For Y2TaNbO8 (C2), at which biaxial strain in the (010) plane does the mean nearest-neighbour distance come to 1.9832 Å within 0.0010 Å? This is settled by MACE-MPA-0 calculations in MACE. The set-up allows 0, +0.75, +1.5 and +2.25 % only, so any answer has to come from one of these.

The first run, at 0 %, gives 1.9806 Å. +1.5 % was chosen next because stretching a crystal usually moves its atoms apart and the last value was too low. It comes out at 1.9904 Å. By a linear estimate the target sits at about +0.40 %, so the next run is at the nearest available setting, +0.75 %. Result: 1.9855 Å. Closing this one unmatched. +0.75 % is the closest result (1.9855 Å), but like its neighbour it sits outside the tolerance. Since 1.9832 Å lies between the results for 0 % and +0.75 %, a straight-line estimate puts it at about +0.40 %.